Choice of biaxial strain in the (001) plane for a target density of Si2GeSn (P-4m2)

We search for the biaxial strain in the (001) plane that brings the density of Si2GeSn (P-4m2) to 4.32 g/cm³, within 0.01 g/cm³, using MS2 calculations in GPAW 26.7.0. The available settings are limited to -2, -1, 0, +1 and +2 %.

Starting at 0 %, the result is 4.26 g/cm³. The value so far is too low. Since stretching a crystal usually lowers its density, the next setting is -1 %, which gives 4.31 g/cm³. The result meets the target of 4.32 g/cm³ within tolerance, so the search stops here, after two runs.